The question is at which strain along [111] under uniaxial stress the phonon-limited electron mobility at 300 K of BP (zinc blende) reaches 895.98 cm²/(V s), within 40.00 cm²/(V s). Calculations with PBEsol in Quantum ESPRESSO answer it. For the mobility, the bands were fitted to HSE06 in VASP, and the electron–phonon couplings come from a GGA in Quantum ESPRESSO. Calculations can be performed at -3, -2, -1 and 0 % and at no other setting.

At 0 %, the first run gives 1400.19 cm²/(V s). The first run used a setting at one end of the range. Its result was too high. Only settings on one side now remain. The next run uses -1 %. It gives 1227.02 cm²/(V s). By a straight line through the last two points, the target lies near -2.9 %. -3 % is the nearest setting available. It yields 583.70 cm²/(V s). The last two results define a straight line. It meets the target near -2.0 %. The next run is at -2 %, the nearest available setting, and gives 875.33 cm²/(V s). The tolerance is met. The search concludes with four runs in total.